The mean nearest-neighbour distance of PtW3 (Pm-3n) depends on the biaxial strain in the (001) plane. Using EAM in LAMMPS 22 Jul 2025, we search for the setting that brings it to 2.6323 Å, within 0.0010 Å. Calculations can be carried out only at the following settings: -1, 0, +1 and +2 %.

At 0 %, the calculation yields 2.6243 Å. The value obtained so far is too low. Since stretching a crystal usually moves its atoms apart, the next run uses +2 %, which gives 2.6345 Å.

Since the results at 0 % and +2 % enclose the target, +1 % is chosen next. The value there is 2.6295 Å. The results for the neighbouring settings +1 % and +2 % enclose the target of 2.6323 Å, but both miss the tolerance. Of the two, +2 % is closer, at 2.6345 Å. A linear fit between them suggests that the target would be met at about +1.6 %.